The task is to pick from 9 crystals that contain chlorine the one whose effective electron mass comes within 0.030 mₑ of 0.722 mₑ. Calculations with PBE in FLEUR are run for one candidate at a time. We start from structures that had already been relaxed with PBEsol. The table below lists, for each candidate, the band gap obtained in earlier calculations.

| candidate | band gap (eV) |
|---|---|
| Li4I3Cl (Pm-3m) | 4.26 |
| Cs2NaInCl6 (Fm-3m) | 3.19 |
| CaBrCl (P2/m) | 4.83 |
| Ag2HCl (R-3m) | 0.31 |
| LiAgCl2 (P4/mmm) | 1.35 |
| CsRbGe2Cl6 (P4/mmm) | 0.62 |
| CsSnBrCl2 (P4/mmm) | 0.33 |
| K2Na2HCl3 (I4/mmm) | 3.99 |
| CsKICl (P4/mmm) | 4.03 |

The search is guided by a trend seen in earlier results for crystals that contain chlorine. In these, the ones with a larger band gap mostly have a larger effective electron mass as well.

We start with CsSnBrCl2, for which the calculation gives 0.079 mₑ.

That falls short, so we pick a candidate with a larger band gap, namely Cs2NaInCl6 (3.19 eV), which yields 0.439 mₑ.

Since the result is too low, we choose Li4I3Cl, whose band gap of 4.26 eV is larger. The calculation gives 0.385 mₑ.

With Li4I3Cl the value moved the wrong way, which shows that the band gap is not the only thing that matters. We carry on. We are below the target and therefore move to a larger band gap. For CaBrCl, at 4.83 eV, we find 0.713 mₑ.

This is the crystal we were looking for, and it took four runs to find it.